# Searching among crystals of space group Pmn2_1 for a crystal with a chosen volume per atom

The aim is to find which of 10 crystals of space group Pmn2_1 has a volume per atom of 24.96 Å³, within 0.50 Å³, calculating one candidate at a time with PBE+D3(BJ) in the unnamed plane-wave code. Each candidate comes with a known mean atomic mass, listed here.

| candidate | mean atomic mass (u) |
|---|---|
| WMoSe3S | 91 |
| MgAu2SiS4 | 72 |
| AgBiPCl | 96 |
| CdSe5 | 85 |
| TaRhTe4 | 132 |
| Mo2TeS3 | 69 |
| HgSO4 | 49 |
| SnO | 67 |
| Nb2TeS3 | 68 |
| CuSiO3 | 28 |

In earlier results for crystals of space group Pmn2_1, mean atomic mass and volume per atom mostly rise together: a higher mean atomic mass goes with a larger volume per atom. This guides the choice.

1. For the first candidate, MgAu2SiS4, the volume per atom comes out at 20.81 Å³.
2. Since the result is too low, WMoSe3S is chosen next for its higher mean atomic mass of 91 u, and it gives 19.20 Å³.
3. Contrary to the rule of thumb, the value for WMoSe3S lies further off, so mean atomic mass does not settle everything. The search goes on from here. Since the result is too low, TaRhTe4 is chosen next for its higher mean atomic mass of 132 u, and it gives 25.11 Å³.

This crystal is the one that was looked for, and the search ends here.